Our aim was to locate the pressure at which Nb3CrN4 (Imm2) has a volume per atom of 9.815 Å³, allowing a deviation of 0.020 Å³, and we did this through a series of PET-MAD-S 1.6 calculations in UPET 0.3.1. The set of settings we were able to run comprises 0, 3, 6 and 12 GPa and nothing else.

A first run at 0 GPa yielded 10.251 Å³. Since pressure lowers the volume per atom, and the value found so far was too high, the search shifted to 3 GPa, where the result was 10.136 Å³. A linear estimate from the latest two points places the target at roughly 11.4 GPa, and the run at the nearest setting, 12 GPa, returned 9.819 Å³. This lies within the tolerance, so the search ended here after three runs.